### Selecting from crystals that contain antimony by volume per atom

The aim is to find, among 9 crystals that contain antimony, one with a volume per atom of 29.022 Å³ (tolerance 0.500 Å³). Each candidate is calculated in turn with r2SCAN in the unnamed plane-wave code. Candidates and their mean atomic mass, known beforehand:

| candidate | structure | mean atomic mass (u) |
|---|---|---|
| GaGeSbTe4 | I-4m2 | 111 |
| GaIn4Sb3As2 | Cm | 104 |
| Al2GaSb3 | P3m1 | 81 |
| NaLi2Lu3Rh3Sb3 | Imm2 | 103 |
| Ba2VSbO6 | Amm2 | 54 |
| Li2NbSbO6 | P4/m | 32 |
| Li2AgSb | F-43m | 61 |
| RbGaSbH | P3m1 | 69 |
| AlGa2SbAs2 | Imm2 | 73 |

The choice is guided by earlier results for crystals that contain antimony: where the mean atomic mass is higher, the volume per atom is mostly larger. For Ba2VSbO6, the first candidate, the result is 23.784 Å³. Below the target, hence AlGa2SbAs2 next, whose mean atomic mass of 73 u is higher. Result: 24.829 Å³. Too low. Next is Al2GaSb3, with the higher mean atomic mass of 81 u, giving 29.265 Å³. This lies close enough to the target of 29.022 Å³, which makes this crystal the answer.